At which biaxial strain in the (001) plane does the minimum direct gap of BaZr2PbO6 (Amm2) reach 3.30 eV, within 0.01 eV? Calculations with PBEsol in Quantum ESPRESSO 7.5 answer this question. For this search, the permitted settings are -2.4, -1.2, 0, +1.2 and +2.4 % and no others.

The search begins at 0 %, which gives 3.28 eV. The result falls short of the target. To find which way to move, a second run is made at -2.4 %, with 3.40 eV. Since the results at -2.4 % and 0 % bracket the target, -1.2 % is tried next and gives 3.34 eV. Although 3.30 eV lies between the results for -1.2 % and 0 %, two neighbouring settings, neither is within the tolerance, and the search stops without a match. The nearer is 0 %, giving 3.28 eV. Linear interpolation between them reaches the target at about -0.4 %.